Ga3AlN4 (Pm): share of N replaced by As required for a given lattice parameter a

This report covers a search for the share of N replaced by As that gives Ga3AlN4 (Pm) a lattice parameter a of 5.1592 Å within 0.0700 Å, based on PBEsol calculations in VASP 6.6.1. Calculations are restricted to the settings 0, 25, 50, 75 and 100 %.

Run 1 at 25 %: 5.4877 Å. Above target. A run at 75 % is added to determine the direction and returns 6.2028 Å. A straight line through the two latest points meets the target near 2 %, so 0 % is chosen. Result: 5.1411 Å. This agrees with the target within tolerance, which ends the search.